We are looking for a crystal among 9 crystals that contain cadmium whose effective hole mass is 0.18 mₑ, give or take 0.01 mₑ. Each candidate is calculated separately with PBE in VASP.

For each candidate, the band gap is known from previous calculations:

| candidate | structure | band gap (eV) |
|---|---|---|
| MgCd3Se2S2 | P-42m | 1.180 |
| Cd6TeSe4S | Cm | 0.346 |
| Cd2Pb2Te2SeS | Pm | 0.324 |
| MgCdS2 | P3m1 | 1.917 |
| Mg5CdO6 | P2/m | 2.701 |
| BaCdSbF | P4/nmm | 0.307 |
| MgCd3SeS3 | R3m | 0.970 |
| Mg4CdTe5 | R3m | 1.608 |
| MgZn3Cd2O6 | R3 | 0.670 |

Among crystals that contain cadmium, a larger band gap mostly goes with a larger effective hole mass, according to earlier results. That helps us decide which candidate to try.

For MgCd3Se2S2, the first crystal we try, the result is 0.34 mₑ. Too high. We pick MgZn3Cd2O6, whose band gap is smaller at 0.670 eV, and obtain 0.43 mₑ. The result for MgZn3Cd2O6 breaks the rule of thumb, a reminder that the band gap is not the only factor. The search continues. Since the result is too high, the next candidate should have a smaller band gap. We take Cd2Pb2Te2SeS (0.324 eV) and get 0.18 mₑ. This is the one we were looking for, found after three runs.